# How to find the biaxial strain in the (001) plane that gives Nb3W3C5 (Cm) a wanted density

At which biaxial strain in the (001) plane does the density of Nb3W3C5 (Cm) reach 11.356 g/cm³, within 0.010 g/cm³? We answer this with calculations using SevenNet-l3i5 in SevenNet 0.13.0. Runs are available at -1.6, -0.8, 0, +0.8 and +1.6 % and at no other settings.

The first run, at 0 %, gives 11.422 g/cm³. The value so far is too high. We know that stretching a crystal usually lowers its density, so the next setting to try is +1.6 %. It gives 11.279 g/cm³. A linear estimate from the last two runs points to about +0.74 %. The nearest setting available is +0.8 %, and there the result is 11.352 g/cm³. That is within the tolerance, and no further runs are needed.